### Selecting from crystals that contain phosphorus by estimated Vickers hardness

This section searches 13 crystals that contain phosphorus for one with an estimated Vickers hardness of 7.5 GPa, within 0.3 GPa, calculating one candidate at a time with PBE in VASP. Listed below is the volume per atom for each candidate, as found in earlier calculations.

| candidate | structure | volume per atom (Å³) |
|---|---|---|
| Al3SbAsP | Cm | 24.69 |
| In5AsP4 | I-4m2 | 27.06 |
| Ga2InP3 | P6_3mc | 22.68 |
| Al4SbAs2P | R3m | 24.41 |
| Al4As3P | I-42m | 22.83 |
| Al3PN2 | Imm2 | 13.33 |
| Al4P3N | P-43m | 17.71 |
| AlIn2As2P | I-4m2 | 26.38 |
| Ga6P5N | P31m | 19.03 |
| AlB2P3 | Imm2 | 14.42 |
| AlIn2AsP2 | P3m1 | 25.41 |
| GaAlP2 | R3m | 20.87 |
| Ga3InSbP3 | R3m | 24.34 |

Among crystals that contain phosphorus, a larger volume per atom has mostly gone with a lower estimated Vickers hardness in earlier results, and the search uses this as a guide.

Starting with Al4P3N, the calculation gives 8.5 GPa. Too high. Moving to a larger volume per atom, the next choice is Ga6P5N (19.03 Å³), which yields 8.3 GPa. According to a straight line through the last two results, the target corresponds to a volume per atom near 24.31 Å³. Ga3InSbP3, whose volume per atom of 24.34 Å³ is closest among those left, yields 5.6 GPa. From a linear estimate through the last two results, the target lies near a volume per atom of 20.60 Å³. The closest remaining candidate is GaAlP2, at 20.87 Å³, which gives 7.4 GPa. Since the result falls within the tolerance of the target, this crystal is the answer and the search ends.